In this part I wanted to find out at which biaxial strain in its plane the band gap of CdI2 (single layer) reaches 3.392 eV, within 0.008 eV. To answer this I ran calculations with HSE06@PBE in GPAW. The crystal structures used here had already been relaxed with r2SCAN. My calculations are limited to the settings -2, -1, 0, +1 and +2 %.

I started at +2 % and got 3.424 eV.

I began with the extreme setting, but the value it gave was too high. All remaining settings lay on one side of it. With +1 % I obtained 3.395 eV. That is close enough to the target of 3.392 eV, and the search ended after two runs.